Question: which of 14 crystals that contain zirconium has a Young's modulus of 361.9 GPa, within 1.0 GPa? We calculate the Young's modulus one candidate at a time, using rVV10 in the unnamed code.

Earlier calculations cover the mean nearest-neighbour distance of each candidate. The values are collected in this table.

| candidate | mean nearest-neighbour distance (Å) |
|---|---|
| ZrSnSeS3 (P3m1) | 2.628 |
| ZrTiSe2S2 (P3m1) | 2.564 |
| Zr3TiTe8 (R-3m) | 2.879 |
| Zr3Te5Se (R3) | 2.838 |
| ZrSnS4 (P2/m) | 2.591 |
| ZrTiSe2S4 (Pm) | 2.390 |
| ZrTiSe3S3 (Pm) | 2.427 |
| ZrHf2Se4S2 (Cm) | 2.629 |
| ZrSn3S8 (P-3m1) | 2.614 |
| ZrSeS (P6_3mc) | 2.631 |
| ZrTe2 (P6_3/mmc) | 2.956 |
| Zr2TiTe6 (C2/m) | 2.871 |
| ZrPdS4 (P2/m) | 2.492 |
| ZrN (rock salt) | 2.313 |

Earlier results for crystals that contain zirconium show a trend. Those with a larger mean nearest-neighbour distance mostly have a lower Young's modulus. We use this to guide the choice.

First up is ZrHf2Se4S2, with a Young's modulus of 57.4 GPa. Since the value is too low, we look for a smaller mean nearest-neighbour distance. ZrN has 2.313 Å. It gives 361.4 GPa. This crystal matches the target within the tolerance. The search is done.